Calculations with PBEsol in GPAW 26.7.0 are used to find the strain along [001] under uniaxial stress at which the density of states near the Fermi level of Ti3NiSi4 (Pm) comes to 0.602 states/eV per atom, within 0.004 states/eV per atom. The crystal structures had been relaxed with PBE before these calculations. For this question the available settings are -1.5, -0.75, 0, +0.75 and +1.5 %. No other values can be computed.

Starting at 0 %, the calculation gives 0.557 states/eV per atom. With the result too low and only one point so far, a second run at +0.75 % is needed. It yields 0.582 states/eV per atom. A linear estimate from the last two results places the target near +1.35 %, so the next run is at +1.5 %, the closest setting. It gives 0.603 states/eV per atom. This is within the tolerance of the target, so the search ends after three runs.